In this exercise, the formation energy of 12 crystals of space group P-31m is calculated one candidate at a time, using r2SCAN+D3(BJ) in the unnamed code, until one comes within 0.070 eV/atom of -0.283 eV/atom.

The mean atomic mass needs no calculation, as it is known for all candidates. It is shown in the table below.

| candidate | mean atomic mass (u) |
|---|---|
| InGeTe3 | 114.0 |
| HfTi2Se6 | 83.1 |
| ScSiTe3 | 91.2 |
| GaGeTe3 | 105.0 |
| ScSiS3 | 33.8 |
| GeBiTe3 | 132.9 |
| CaRu2O6 | 37.6 |
| Zn2Al7 | 35.5 |
| Ti6NO2 | 37.0 |
| ScSiSe3 | 62.0 |
| YSiTe3 | 100.0 |
| Li2SnF6 | 27.4 |

To guide the choice, we rely on earlier results for crystals of space group P-31m: where the mean atomic mass is higher, the formation energy is mostly higher as well.

The search begins with ScSiTe3, for which the result is -0.814 eV/atom.

The result is below the target, so we move to a crystal with a higher mean atomic mass. We choose InGeTe3 (114.0 u), which gives -0.268 eV/atom.

As this falls within the tolerance, the search ends with this crystal, after two runs in total.